## Search among crystals of four elements for a set longitudinal speed of sound

Using SevenNet with SevenNet-0+D3(BJ), we calculate the longitudinal speed of sound of 13 crystals of four elements one by one until one comes to 3.390 km/s, within 0.100 km/s.

Earlier calculations give the volume per atom of each candidate:

| candidate | volume per atom (Å³) |
|---|---|
| Al2Ga3InN6 (P31m) | 11.690 |
| Si4SN4O (Cm) | 12.429 |
| Mg2Zn3Cd2Te7 (R3m) | 31.315 |
| CuBSeS (I2_12_12_1) | 15.075 |
| In2SiGeO7 (Cm) | 12.699 |
| SiGeSn2O8 (Pmmm) | 10.648 |
| AlInCu2O4 (Imm2) | 11.957 |
| Y4Zr3HfO14 (R-3m) | 13.245 |
| YIn2Cu3O6 (C2/m) | 14.389 |
| SrZnNF (P4/nmm) | 14.023 |
| NbAlPb2O6 (Pmm2) | 12.556 |
| MgZnSn2O6 (R3) | 11.570 |
| AlGaIn2O6 (R3) | 11.034 |

Candidates are chosen using a trend seen in earlier results for crystals of four elements. Those with a larger volume per atom mostly show a lower longitudinal speed of sound.

1. Starting with In2SiGeO7, we obtain 6.117 km/s.
2. The result exceeds the target. We move to a larger volume per atom and take CuBSeS (15.075 Å³), which yields 5.410 km/s.
3. Too high. The next choice is Mg2Zn3Cd2Te7, whose volume per atom of 31.315 Å³ is larger, and its result is 3.379 km/s.

That meets the target of 3.390 km/s within the tolerance. The search ends here, after three runs.